Using the unnamed code with r2SCAN, the phonon-limited resistivity at 300 K is calculated for candidates from 11 crystals of the WC type, one at a time, until one reaches 14.7 μΩ cm within 0.7 μΩ cm.

The Fermi velocity of each candidate is known from earlier calculations and is listed below.

```
candidate  mean Fermi velocity (×10⁵ m/s)
CdPd                                8.650
AgPd                                6.894
WSi                                 5.167
InAg                               12.174
TiAl                                3.143
MoN                                 6.469
WGe                                 5.118
MoGe                                4.338
LiAg                               10.560
VS                                  3.534
CuIr                                3.088
```

Previous results show a tendency, within crystals of the WC type, for a higher Fermi velocity to go with a lower phonon-limited resistivity at 300 K. This informs the order in which candidates are examined.

The search starts with AgPd, which gives 3.5 μΩ cm. With the value below the target, a candidate with a lower Fermi velocity is needed, and VS (3.534 ×10⁵ m/s) gives 16.2 μΩ cm. Linear estimate from the last two results: Fermi velocity about 3.931 ×10⁵ m/s. Closest remaining candidate: MoGe, at 4.338 ×10⁵ m/s. Result: 15.0 μΩ cm. This is the crystal that was sought, and the search ends here.